I want to find the biaxial strain in the (001) plane at which Ca3SbAs (Pmm2) has a band gap of 1.242 eV, within 0.007 eV. For this, I run LAK calculations in VASP. My calculations are restricted to the settings -1, 0, +1 and +2 %, so I cannot evaluate any value in between.

At -1 %, the first calculation yields 1.104 eV. The first run, at the extreme end of the available settings, gave a result that was too low, so only the settings on one side of it remain. I continue with 0 %, which gives 1.153 eV. A straight line through the last two runs reaches the target at about +1.8 %. The nearest available setting is +2 %, which gives 1.244 eV. With this the target is met, and I close the search after three runs.